We search for the biaxial strain in the (11-20) plane that brings the mean nearest-neighbour distance of ZnS (R3m) to 2.3417 Å, with a tolerance of 0.0020 Å. Each run uses Stillinger-Weber in LAMMPS. The choice of settings is limited to -1.5, 0, +1.5 and +3 %.

The first run, at -1.5 %, gives 2.3246 Å.
It is known that stretching a crystal usually moves its atoms apart. The value so far is too low, so the next run uses +1.5 %, with a result of 2.3472 Å.
Between -1.5 % and +1.5 % the target must be reached, so 0 % comes next. It gives 2.3407 Å.
The result lies within the tolerance, and the target of 2.3417 Å is met after three runs.

Below, the runs described above are listed in the order they were made.

```
strain (%)  mean nearest-neighbour distance (Å)
-1.5                                     2.3246
1.5                                      2.3472
0                                        2.3407
```